This section describes a search for the biaxial strain in the (001) plane that brings the mean nearest-neighbour distance of SrHfO3 (Pnma) to 2.177 Å, with a tolerance of 0.001 Å. All runs use PBEsol in Quantum ESPRESSO. Runs are possible at the following settings only: 0, +1.2, +2.4 and +3.6 %.

The initial setting is +1.2 %, for which the calculation gives 2.170 Å.

The value obtained so far is too low. Since stretching a crystal usually moves its atoms apart, the next run is made with +3.6 %, which gives 2.185 Å.

The last two runs are joined by a straight line, which meets the target at roughly +2.3 %. A run at +2.4 %, the nearest available setting, yields 2.178 Å.

This is within the tolerance around the target of 2.177 Å, and the search is ended after three runs.